Among crystals that contain tungsten, a crystal with the wanted mean nearest-neighbour distance

The mean nearest-neighbour distance of 11 crystals that contain tungsten is calculated one by one with r2SCAN in VASP 6.6.1 until one comes within 0.020 Å of 2.704 Å. The candidates are listed below together with their known mean atomic masses.

```
candidate	structure	mean atomic mass (u)
ZrWSi4	P2	64.57
WSiGe	Fdd2	94.85
K2WBr3Cl3	Fmm2	67.57
ZrW3Si4	Cmc2_1	94.39
TaVWN3	Amm2	76.29
VWSi	half-Heusler	87.62
Pd2W	I4/mmm	132.23
HfW2	cubic Laves	182.06
Cr5W2N7	P-6m2	51.84
WMo3N2	Pmm2	83.28
ZrTi2WC4	R-3m	52.36
```

Earlier results for crystals that contain tungsten show that those with a higher mean atomic mass mostly have a larger mean nearest-neighbour distance. This guides the choice of the next candidate.

Starting with ZrTi2WC4, the calculation gives 2.198 Å.

The result lies below the target. The next candidate therefore has a higher mean atomic mass: Pd2W, at 132.23 u, which gives 2.717 Å.

This matches the target of 2.704 Å, so the search stops with this crystal.